Aim: the strain along [1-100] under uniaxial stress that brings the volume per atom of Si2Ge3Sn7 (P3m1) to 28.834 Å³, within 0.020 Å³. Method: PET-MAD-S 1.6+D3(BJ) in UPET. I can run the calculations only at the following settings: -2.4, -1.6, -0.8 and 0 %.

I begin with a run at 0 % and obtain 29.173 Å³. The last run left the value too high. Given that stretching a crystal usually gives it more volume, the next setting should be −1.6 %. With it I get 28.940 Å³. Drawing a straight line through the last two runs puts the target at roughly −2.33 %. I take −2.4 %, the nearest available, and get 28.828 Å³. That meets the target of 28.834 Å³ within the tolerance, and the search ends after three runs.